## Setting the volume per atom of K2GaBO4 (F-43m) by adjusting the pressure

The task is to find the pressure that brings the volume per atom of K2GaBO4 (F-43m) to 13.23 Å³ within 0.04 Å³. I use PET-OMAD-S in UPET 0.3.1 for each run. Only the following settings can be computed: 0, 2.5, 5 and 7.5 GPa.

I start at 0 GPa, which gives 13.50 Å³.

2.5 GPa is the next setting I try, because the value is too high and pressure lowers the volume per atom. It yields 13.21 Å³.

This satisfies the tolerance, so no further run is needed.